Using the unnamed code at the PBE level, we looked for a crystal among 8 crystals of space group P-3m1 whose effective electron mass is 0.526 mₑ, within 0.030 mₑ, one calculation at a time.

Previous calculations provide the band gap for every candidate, listed below.

| candidate | band gap (eV) |
|---|---|
| Sr3CaNb2O9 | 2.96 |
| HfTiO4 | 3.49 |
| ZrTi2Pb3O9 | 2.15 |
| CsScMo2O8 | 3.62 |
| Cs2NaPb3I9 | 1.52 |
| LuInCu2O4 | 0.53 |
| Ba2SrTi3O9 | 1.80 |
| Sr3ZrSn2O9 | 2.85 |

Going by earlier results for crystals of space group P-3m1, candidates with a larger band gap should mostly have a larger effective electron mass, so the choice is made on that basis.

We began with CsScMo2O8, which gives 1.183 mₑ. The value is too high, so the next candidate, Cs2NaPb3I9, has a smaller band gap (1.52 eV). It yields 0.185 mₑ. A straight line through the last two results puts the target at a band gap of about 2.24 eV. Of those left, ZrTi2Pb3O9 comes nearest (2.15 eV), and it gives 0.690 mₑ. The last two results, taken on a straight line, point to a band gap near 1.95 eV. Next is Ba2SrTi3O9, closest at 1.80 eV. It gives 0.601 mₑ. No crystal was found. On the evidence gathered and the rule steering the search, the band gap ought to lie between 1.52 eV and 1.80 eV, and no untried candidate has a band gap in that range. The best result was Ba2SrTi3O9's, at 0.601 mₑ.